Cs3AuS (Pm-3m): tuning the density through the pressure

For Cs3AuS (Pm-3m), the density depends on the pressure. The aim is a density of 4.10 g/cm³, within 0.07 g/cm³. We calculate it with PBE in the unnamed plane-wave code. Runs are possible at 0, 0.3, 0.7, 1.5, 3, 5, 7.5 and 10 GPa, and at no other setting.

The first setting is 0 GPa. It gives 3.50 g/cm³. So far the result is too low. It is known that pressure raises the density. The search therefore moves to 0.3 GPa. The value there is 3.62 g/cm³.

On a linear estimate, the target lies at about 1.50 GPa. The nearest setting we can use is 1.5 GPa. There the value is 3.97 g/cm³. Progress was made, but not enough. Moving further, to 3 GPa, we obtain 4.32 g/cm³. Neither 1.5 GPa nor 3 GPa gives a result within the tolerance, although the target of 4.10 g/cm³ lies between them. No other setting lies in between. The closest result is 3.97 g/cm³, from 1.5 GPa. A straight line between the two points meets the target near 2.06 GPa.